# Screening of crystals of space group Cm that contain arsenic for a target density

Target: a density of 6.4 g/cm³, within 0.1 g/cm³, among 11 crystals of space group Cm that contain arsenic. Each candidate is calculated separately with PBE in the unnamed plane-wave code. Known mean atomic mass of the candidates:

```json
[
  {"candidate": "In5As2P3", "mean atomic mass (u)": 81.69},
  {"candidate": "Al3Ga2As2P3", "mean atomic mass (u)": 46.32},
  {"candidate": "AlGa2In2As2P3", "mean atomic mass (u)": 63.88},
  {"candidate": "Al6Sb3As2P", "mean atomic mass (u)": 59.00},
  {"candidate": "AlGa3SbAsP2", "mean atomic mass (u)": 61.85},
  {"candidate": "Al3GaAsP3", "mean atomic mass (u)": 39.81},
  {"candidate": "BiSb5As6", "mean atomic mass (u)": 105.61},
  {"candidate": "K4Na2Al2As3P", "mean atomic mass (u)": 42.67},
  {"candidate": "In4SbAs2P", "mean atomic mass (u)": 95.23},
  {"candidate": "Al2SbAs", "mean atomic mass (u)": 62.66},
  {"candidate": "Bi2SbAs3", "mean atomic mass (u)": 127.41}
]
```

Among crystals of space group Cm that contain arsenic, a higher mean atomic mass mostly goes with a higher density, according to earlier results. The choice of the next candidate follows this trend. Run 1: AlGa3SbAsP2, density 4.3 g/cm³. The result is too low. In4SbAs2P, with a higher mean atomic mass of 95.23 u, follows and gives 5.2 g/cm³. Since the result falls short of the target, the search turns to Bi2SbAs3, whose mean atomic mass is higher, at 127.41 u. Its result is 7.4 g/cm³. Linear estimate from the last two points: target at a mean atomic mass of about 112.78 u. Closest remaining candidate: BiSb5As6, at 105.61 u. Result: 6.4 g/cm³. This crystal satisfies the tolerance for the target value 6.4 g/cm³, which ends the search after four runs.